The question here is at which thickness of a film with (100) faces the surface energy of HfGeSe (P4/nmm) reaches 1.282 J/m², within 0.005 J/m². We answer it with r2SCAN calculations in GPAW. You can choose from 3.7, 7.4, 11.1 and 14.7 Å. Other settings cannot be run.

Our first setting is 14.7 Å, which gives 1.295 J/m². With the first run at the end of the range already too high, every remaining candidate lies on one side. The workflow picks 7.4 Å and obtains 1.248 J/m². The results at 7.4 Å and 14.7 Å lie on either side of the target. A run at 11.1 Å, between them, gives 1.283 J/m². That is close enough to 1.282 J/m², and the search ends after three runs.